## Screening crystals of space group P4/mbm by longitudinal speed of sound

Among 9 crystals of space group P4/mbm, I looked for one with a longitudinal speed of sound of 2.107 km/s, within 0.200 km/s, calculating one at a time with PET-MAD-S 1.6 in UPET. I have listed the volume per atom for every candidate below, as known from earlier calculations.

```json
[
  {"candidate": "Rb3SiH7", "volume per atom (Å³)": 15.791},
  {"candidate": "Zr2TiSi2", "volume per atom (Å³)": 17.715},
  {"candidate": "TiTa2Si2", "volume per atom (Å³)": 15.292},
  {"candidate": "Cs2IF", "volume per atom (Å³)": 40.871},
  {"candidate": "CsPbI3", "volume per atom (Å³)": 49.222},
  {"candidate": "Na3SiH7", "volume per atom (Å³)": 10.425},
  {"candidate": "KAsTe2", "volume per atom (Å³)": 34.245},
  {"candidate": "TiNb2Si2", "volume per atom (Å³)": 15.600},
  {"candidate": "La2Pd2Bi", "volume per atom (Å³)": 25.552}
]
```

Among crystals of space group P4/mbm, a larger volume per atom has mostly gone with a lower longitudinal speed of sound in earlier results. That steered which candidate I picked next.

The first candidate was TiNb2Si2, and its longitudinal speed of sound came out as 7.067 km/s.

Since the result was too high, I moved to a crystal with a larger volume per atom, CsPbI3 (49.222 Å³), and got 2.259 km/s.

That matches the target of 2.107 km/s, so the search among the crystals ended here after two runs.